At which strain along [010] under uniaxial stress does the transverse strain of CdSnSbBr (Pmmn) reach 0.38 %, within 0.06 %? Calculations with PBEsol in the unnamed plane-wave code answer this. The search is limited to the settings -1.5, -0.75, +0.75 and +1.5 %, since runs are possible there and nowhere else.

A first run at +0.75 % gives -0.28 %. So far the result is too low. It is known that a crystal that is stretched in one direction usually shrinks across it. This points to -0.75 % as the next setting, which gives 0.28 %. The change was in the right direction but too small. Continuing to -1.5 % gives 0.56 %. The target of 0.38 % lies between the results for -1.5 % and -0.75 %, which are neighbouring settings. Neither result is within the tolerance. The closer one is -0.75 %, with 0.28 %. A straight line between the two results reaches the target at about -1.02 %.